# Screening films with (11-20) faces by surface energy

This exercise looks for a surface energy of 2.6 J/m², within 0.1 J/m², among 12 films with (11-20) faces. Candidates are run one after the other with PET-OMAD-S in UPET.

For each candidate the mean nearest-neighbour distance is already known from previous calculations, as shown below.

```
candidate        crystal structure   film  mean nearest-neighbour distance (Å)
Mo2N(11-20)                   R-3m  4.4 Å                                2.001
CsLiS(11-20)              P6_3/mmc  6.4 Å                                2.606
Mg2GeSe3(11-20)              P-3m1  3.9 Å                                2.516
Pb5Se2S3(11-20)               R-3m  6.3 Å                                2.769
In2SbP(11-20)                  R3m  6.7 Å                                2.609
TiMoN2(11-20)             P6_3/mmc  7.2 Å                                2.028
AlGa4P5(11-20)                 R3m  7.7 Å                                2.328
Cd5Te4S(11-20)                 R3m  6.7 Å                                2.684
TaP(11-20)                 WC type  9.9 Å                                2.488
Si7Pb(11-20)                   R3m  9.9 Å                                2.380
ScAgS2(11-20)                  R3m  7.4 Å                                2.431
ScAl2P3(11-20)               P-6m2  7.2 Å                                2.415
```

The search is guided by earlier results for films with (11-20) faces: where the mean nearest-neighbour distance is larger, the surface energy is mostly lower.

For Pb5Se2S3(11-20), the first candidate, the calculation gives 0.6 J/m².

The value is too low. AlGa4P5(11-20), with a smaller mean nearest-neighbour distance of 2.328 Å, comes next and gives 0.9 J/m².

We need a higher value and therefore a smaller mean nearest-neighbour distance. The next candidate, Mo2N(11-20) (2.001 Å), yields 3.1 J/m².

Drawing a straight line through the last two results gives a mean nearest-neighbour distance of about 2.075 Å for the target. Next, then, is TiMoN2(11-20) (2.028 Å), with 2.5 J/m².

The search ends with this crystal, which meets the target after four runs.